The task is to find which of 10 crystals with the rock-salt structure has a mean nearest-neighbour distance of 2.169 Å, within 0.040 Å. The mean nearest-neighbour distance is calculated for one candidate at a time with vdW-DF-C09 in SIESTA. The table below lists the mean atomic mass of each candidate, which is already known.

| candidate | mean atomic mass (u) |
|---|---|
| SrTe | 107.6 |
| SnP | 74.8 |
| CdO | 64.2 |
| TiC | 29.9 |
| InTe | 121.2 |
| AgBr | 93.9 |
| LiCl | 21.2 |
| PbSe | 143.1 |
| TlCl | 119.9 |
| CsCl | 84.2 |

Among crystals with the rock-salt structure, a higher mean atomic mass has mostly gone with a larger mean nearest-neighbour distance in earlier results, and the search uses this to choose the next candidate. The search begins with CdO, whose mean nearest-neighbour distance is 2.342 Å. The target lies below this result, so the search continues with TiC, which has a lower mean atomic mass of 29.9 u. It yields 2.154 Å. TiC meets the target with 2.154 Å, after two runs.